**Strain along [010] under uniaxial stress as a control on the mean nearest-neighbour distance of ZrTi3Si4 (P2_1/m)**

Using PBEsol in Quantum ESPRESSO, we look for the strain along [010] under uniaxial stress that brings the mean nearest-neighbour distance of ZrTi3Si4 (P2_1/m) to 2.505 Å, allowing a tolerance of 0.001 Å. Calculations are available only at the following settings: 0, +0.75, +1.5 and +2.25 %.

We begin at +2.25 %, where the calculation yields 2.510 Å.

The current value is too high, and the physics offers a clear guide here: stretching a crystal usually moves its atoms apart. Following this, the search turns to +1.5 %, where the value is 2.505 Å.

With the result now inside the tolerance, the search ends. It required two runs in all.